Among 9 crystals with the rock-salt structure, which one reaches a Fermi velocity of 11.524 ×10⁵ m/s within 0.400 ×10⁵ m/s? vdW-DF-C09 calculations in SIESTA test one candidate at a time.

The following table lists the mean nearest-neighbour distance for every candidate, taken from earlier calculations.

| candidate | mean nearest-neighbour distance (Å) |
|---|---|
| GaSb | 2.8872 |
| ScSe | 2.7131 |
| SnAs | 2.8917 |
| ScS | 2.5812 |
| GaBi | 2.9760 |
| TiSi | 2.5303 |
| SnP | 2.7851 |
| SnSb | 3.0722 |
| SiC | 2.0361 |

Among crystals with the rock-salt structure, a larger mean nearest-neighbour distance has mostly gone with a higher Fermi velocity in earlier results, and the search uses this as a guide.

Starting with TiSi, the result is 3.482 ×10⁵ m/s. To raise the result, a crystal with a larger mean nearest-neighbour distance is taken: SnSb (3.0722 Å). Its result is 13.671 ×10⁵ m/s. A straight line through the two latest results gives about 2.9580 Å for the mean nearest-neighbour distance. The nearest candidate left, GaBi at 2.9760 Å, gives 12.623 ×10⁵ m/s. The last two results, joined by a straight line, call for a mean nearest-neighbour distance near 2.8751 Å. Among those left, GaSb (2.8872 Å) is closest. It gives 11.504 ×10⁵ m/s. Its result meets the target of 11.524 ×10⁵ m/s within the tolerance, and the search among the crystals ends.